Which biaxial strain in the (001) plane gives Zn2SeS (P-4m2) a volume per atom of 21.707 Å³, within 0.020 Å³, is determined here by calculations with Stillinger-Weber in LAMMPS 22 Jul 2025. Runs could be performed at 0, +0.5, +1 and +1.5 % and at no other settings.

Starting at +0.5 %, the value obtained is 21.576 Å³. Here the value was too low, and stretching a crystal usually gives it more volume. The next setting chosen on that basis was +1 %, giving 21.673 Å³.

Further along, at +1.5 %, the value becomes 21.768 Å³, the previous step having been too short. The search therefore ends without a match. Its closest result is 21.673 Å³, obtained with +1 %. The target of 21.707 Å³ lies between the results for +1 % and +1.5 %, and a straight line through them would reach it at roughly +1.18 %.